Finding the strain along [110] under uniaxial stress that gives LaLuAl2O6 (I-42m) a chosen volume per atom

At which strain along [110] under uniaxial stress does the volume per atom of LaLuAl2O6 (I-42m) reach 10.70 Å³, to within 0.01 Å³? Calculations with PBE in VASP are used to find out. Only the settings -2, -1, 0, +1 and +2 % are available for calculation.

We begin at −2 %, which gives 10.49 Å³. The value so far is too low. Since stretching a crystal usually gives it more volume, the next setting to try is 0 %, which gives 10.59 Å³. A linear estimate from the last two runs puts the target at roughly +2.2 %. We therefore run at +2 %, the closest available setting, and obtain 10.70 Å³. At +2 %, with 10.70 Å³, the target of 10.70 Å³ is met. This took three runs.